We want the strain along [010] under uniaxial stress at which the minimum direct gap of ZnSnO3 (C2/m) reaches 1.459 eV, within 0.007 eV. r2SCAN calculations in the unnamed plane-wave code answer this. Our data set gives results at 0, +1.2, +2.4 and +3.6 % only.

We start at 0 %. The result is 1.552 eV. The first run used a setting at one end of the range and gave a value that is too high. Only settings on one side remain. The next run therefore uses +2.4 %, which gives 1.461 eV. That is close enough to 1.459 eV, and we stop here after two runs.